### Finding the right change in volume per atom among indium-doped crystals

We want a crystal with a change in volume per atom of 0.542 %, within 0.090 %, from a list of 12 indium-doped crystals. Method: r2SCAN, program: VASP, one candidate per run. For a start, here is the distance to the site's neighbours of each candidate from earlier calculations.

```
candidate     crystal structure                      defect  mean distance to neighbours (Å)
MgTe                   wurtzite  In-doped, cell of 36 atoms                           2.9857
Cd3Hg2Te3Se2                R3m  In-doped, cell of 30 atoms                           2.8164
NiO                   rock salt  In-doped, cell of 32 atoms                           2.1556
Na2CdSiO4                C222_1  In-doped, cell of 32 atoms                           2.0357
TiMoN2                     P3m1  In-doped, cell of 32 atoms                           2.3375
MgZnSe2                    R-3m  In-doped, cell of 28 atoms                           2.7696
GeSnO4                  P-42_1m  In-doped, cell of 24 atoms                           2.1189
NaLiGeTeO6                   R3  In-doped, cell of 40 atoms                           2.1390
TiSiC2                     P3m1  In-doped, cell of 36 atoms                           2.1998
TiMoCN                     P3m1  In-doped, cell of 36 atoms                           2.3241
Li2CdAu                 Heusler  In-doped, cell of 32 atoms                           2.7609
CaHg                  CsCl type  In-doped, cell of 32 atoms                           3.2972
```

The choice is guided by earlier results for indium-doped crystals, where a larger distance to the site's neighbours mostly came with a smaller change in volume per atom.

First candidate: In-doped TiMoN2, with a change in volume per atom of 2.139 %.

The last result is above the target, so the search moves to a larger distance to the site's neighbours. In-doped MgTe, with 2.9857 Å, gives 1.246 %.

Since the value exceeds the target, the next candidate is In-doped CaHg, whose distance to the site's neighbours is larger at 3.2972 Å. Its result is 0.512 %.

So this crystal is the one the search was after. Done after three runs.